This section asks which biaxial strain in the (0001) plane gives LaGaO3 (R-3c) a maximum zone-centre phonon frequency without LO shift of 742.7 cm⁻¹, within 4.0 cm⁻¹, and answers it with r2SCAN calculations in the unnamed code. Calculations can be done at -1.2, 0, +1.2 and +2.4 % and at no other setting.

Starting at 0 %, the result is 718.9 cm⁻¹. The value is too low. Since a single run does not show the direction, a second one follows at -1.2 % and gives 743.5 cm⁻¹. This is within the tolerance, and the search ends. To reach exactly 742.7 cm⁻¹, the setting would need to be about -1.16 %, as interpolation between runs shows.